Exercise: find the thickness of a film with (11-20) faces for which the ionisation energy of Ga2InSbAs2 (P3m1) equals 4.780 eV to within 0.020 eV. We use PBE, as implemented in VASP. Runs are possible only at the settings 4.3, 6.4, 8.6 and 10.7 Å.

We begin at 4.3 Å. The result is 5.076 eV.
The first setting lies at the end of the range. Its value is too high. So the search continues on the one side that is left, with 8.6 Å. This gives 4.817 eV.
We are closer, but still short of the target. We push on to 10.7 Å and get 4.770 eV.
This lies within the tolerance, so we are done.